### Search over share of Zn replaced by Be for a chosen lattice parameter a of ZnS (zinc blende)

At which share of Zn replaced by Be does the lattice parameter a of ZnS (zinc blende) come to 5.363 Å, within 0.030 Å? The search answers this with PBEsol calculations in VASP. Calculations are available only at 0, 25, 50, 75 and 100 %.

A first calculation at 75 % yields 4.975 Å. The value so far is below the target. The direction of change is not yet known. A second run at 100 % gives 4.840 Å.

The last two runs define a straight line. It meets the target at about 3 %. The next run is at 0 %, the nearest available setting, and gives 5.358 Å. The tolerance is met. The search took three runs in total.

The runs described above are listed below in the order in which they were made.

```
share replaced (%),a (Å)
75,4.975
100,4.840
0,5.358
```